## Setting the density of RbTl2Bi (Heusler) with the biaxial strain in the (001) plane: a worked example

Here is our question. At which biaxial strain in the (001) plane does the density of RbTl2Bi (Heusler) reach 8.15 g/cm³, within 0.01 g/cm³? We answer it with PBE calculations in GPAW 26.7.0. Only the following settings can be chosen for a run: -0.8, 0, +0.8 and +1.6 %.

At +1.6 %, the first calculation yields 8.10 g/cm³. The current value is too low. Here the physics helps, since stretching a crystal usually lowers its density. The next setting is therefore 0 %. It gives 8.19 g/cm³. From the last two runs, a linear estimate gives about +0.71 %. The nearest available setting is +0.8 %. It yields 8.15 g/cm³. This value lies within the tolerance. The search ends after three runs.